To find which of 12 crystals that contain gallium reaches a formation energy of -0.146 eV/atom within 0.030 eV/atom, the formation energy is calculated for one candidate after another with PET-OMat-S in UPET 0.3.1. Previously calculated mean nearest-neighbour distance for each candidate:

```
candidate             mean nearest-neighbour distance (Å)
MnGa2S4 (I-4)                                      2.3240
Al2Ga3In3P8 (P3m1)                                 2.4263
GaSb (zinc blende)                                 2.6914
ScGaB2N4 (P-42m)                                   1.7449
Ga4SbAs2P (P-42m)                                  2.4792
AlGa2In2P5 (Imm2)                                  2.4328
GaCu2Ag4Sn (Amm2)                                  2.8030
AlGa3SbP3 (Pmm2)                                   2.4226
AlGa2In3Te6 (Cm)                                   2.9788
AlGa2In5As2N6 (Imm2)                               2.1052
ScGa5N6 (P-4m2)                                    1.9869
Ga7Sb6N (R3m)                                      2.5364
```

Among crystals that contain gallium, a larger mean nearest-neighbour distance mostly goes with a higher formation energy, according to earlier results. The search uses this.

The first candidate is AlGa3SbP3, with a calculated formation energy of -0.359 eV/atom. Too low. The next choice is GaCu2Ag4Sn, whose mean nearest-neighbour distance is larger at 2.8030 Å. It yields 0.038 eV/atom. A linear estimate from the last two results gives a mean nearest-neighbour distance of about 2.6267 Å. The closest remaining candidate is GaSb (2.6914 Å), which yields -0.141 eV/atom. It matches the target of -0.146 eV/atom. Search complete after three runs.